## Selection of a crystal by elastic constant C33 from crystals that contain tellurium

The aim is to find, among 10 crystals that contain tellurium, one with an elastic constant C33 of 36.20 GPa, within 2.00 GPa. Candidates are calculated one after the other with r2SCAN+D3(BJ) in the unnamed code.

Previous calculations provide the following volume per atom for the candidates.

```
candidate  structure  volume per atom (Å³)
ZrTeSe         P-3m1                  28.1
TeCO             R3m                  27.5
PdTeSe         P-3m1                  22.1
Cd3TeS2        I-4m2                  27.9
Ga2TeSe          R3m                  27.4
BiSbTeSe2        R3m                  29.8
PdTe2      CdI2 type                  24.3
NbTeSe         P-3m1                  24.5
In4TeSeS2       P3m1                  29.4
GaGeTe3        P-31m                  29.9
```

Previous results on crystals that contain tellurium indicate that the elastic constant C33 is mostly lower when the volume per atom is larger. This trend directs the search.

The first candidate is Cd3TeS2. Its elastic constant C33 comes out as 61.63 GPa. This is too high, so the next candidate has a larger volume per atom: GaGeTe3, with 29.9 Å³. It gives 28.78 GPa. Linear estimate from the last two results: a volume per atom of about 29.4 Å³. The closest remaining candidate is In4TeSeS2, at 29.4 Å³. Result: 30.79 GPa. A straight line through the last two results puts the target at a volume per atom of about 28.1 Å³. Of the remaining candidates, ZrTeSe comes nearest (28.1 Å³) and gives 37.05 GPa. With this result inside the tolerance, the crystal is identified and the search is complete after four runs.